My question here is simple: what pressure brings the density of ZrO2 (P4_2/nmc) to 6.20 g/cm³, give or take 0.01 g/cm³? To find out, I ran PET-MAD-S 1.6 calculations in UPET. I could only run the calculations at 0, 2.5, 5 and 7.5 GPa, so the answer has to come from those settings.

I began with 0 GPa, which gives 6.03 g/cm³. So far the value was too low. It is well established that pressure raises the density, so the next setting to try was 5 GPa, and it gave 6.20 g/cm³. That is close enough to the target of 6.20 g/cm³, so the search ends after two runs.